## Searching sheets that contain selenium for a crystal with a target electron affinity

I wanted to find which of 12 sheets that contain selenium has an electron affinity of 5.33 eV, within 0.05 eV, calculating the electron affinity for one candidate at a time with r2SCAN+D3(BJ) in GPAW.

The band gap of each candidate is known from earlier calculations and is listed below.

```
candidate             form  band gap (eV)
Hf4TiSe10     single layer          0.433
Pt2SnSe4S2        2 layers          1.471
ZrHfSe4           2 layers          0.803
Bi2Sb4Te3Se6      2 layers          0.810
NbSeSBr2      single layer          1.482
GeSn3Se8          2 layers          0.621
WSeS          single layer          1.846
Hf2TiSe6      single layer          0.360
Sb2Se3        single layer          0.792
Hf2TeSe2S     single layer          0.421
Bi2Sb2Te5Se   single layer          0.928
In2Se3        single layer          0.777
```

To choose among the candidates, I rely on earlier results for sheets that contain selenium, which show that those with a larger band gap mostly have a smaller electron affinity. I started with Pt2SnSe4S2 and obtained 4.56 eV. The result is below the target. Next came Bi2Sb4Te3Se6, with a smaller band gap of 0.810 eV, which gave 4.66 eV. To bring the value up, I picked Hf2TiSe6, with a smaller band gap (0.360 eV), and got 5.33 eV. This is the crystal the search was meant to find, and no further candidates need checking.